Matching a wanted change in volume per atom within yttrium-doped crystals that contain silicon

Among 8 yttrium-doped crystals that contain silicon, we look for one whose change in volume per atom equals −1.78 %, within 0.20 %, calculating one candidate after another with PBEsol in VASP 6.6.1.

The table below collects the distance to the site's neighbours of the candidates from earlier calculations.

| candidate | crystal structure | defect | mean distance to neighbours (Å) |
|---|---|---|---|
| SrAg2Si2 | I4/mmm | Y-doped, cell of 25 atoms | 3.2872 |
| Hf2Si3C5 | P3m1 | Y-doped, cell of 40 atoms | 2.2435 |
| Sc2Si2O7 | C2/m | Y-doped, cell of 33 atoms | 2.2748 |
| HfTi3Be4Si4 | P2/m | Y-doped, cell of 24 atoms | 2.7616 |
| CaSi2 | R-3m | Y-doped, cell of 36 atoms | 3.0254 |
| HfSiO4 | I4_1/amd | Y-doped, cell of 36 atoms | 2.2788 |
| KLaSiS4 | P2_1/m | Y-doped, cell of 28 atoms | 2.7804 |
| BaSi2 | P6/mmm | Y-doped, cell of 36 atoms | 3.3155 |

The search draws on earlier results for yttrium-doped crystals that contain silicon, which show that a larger distance to the site's neighbours mostly comes with a smaller change in volume per atom. The first candidate is Y-doped Hf2Si3C5, with a change in volume per atom of 0.99 %. To bring the result down toward the target, we choose a larger distance to the site's neighbours: Y-doped KLaSiS4 with 2.7804 Å, giving −0.95 %. We next calculate Y-doped CaSi2, whose distance to the site's neighbours of 3.0254 Å lies nearest to the estimate of about 3.0101 Å from a straight line through the last two results. It gives −0.69 %. The result for Y-doped CaSi2 moves away from the target, against the rule of thumb, so the distance to the site's neighbours does not decide the outcome alone. The search continues. Since the value is too high, the next choice is Y-doped SrAg2Si2, with a larger distance to the site's neighbours of 3.2872 Å. The calculation returns −1.92 %. That identifies the crystal in question, which ends the search after four runs.